The volume per atom of Li9Ge4 (P6_3/mmc) and the strain along [0001] under uniaxial stress that delivers it

The question is simple: for which strain along [0001] under uniaxial stress does the volume per atom of Li9Ge4 (P6_3/mmc) come to 16.08 Å³, within a margin of 0.04 Å³? Calculations with PBE in GPAW 26.7.0 supply the answer. The choice is limited, as the calculations can be carried out only at -2.4, -1.2, 0, +1.2 and +2.4 %.

A first calculation at -1.2 % comes out at 15.67 Å³. At this point the value is too low. It is well established that stretching a crystal usually gives it more volume, so 0 % is the sensible next step. It gives 15.87 Å³.

If the last two results are joined by a straight line, the target lies at about +1.3 %. The nearest setting available, +1.2 %, gives 16.08 Å³. Close enough to the target of 16.08 Å³, that result ends the search.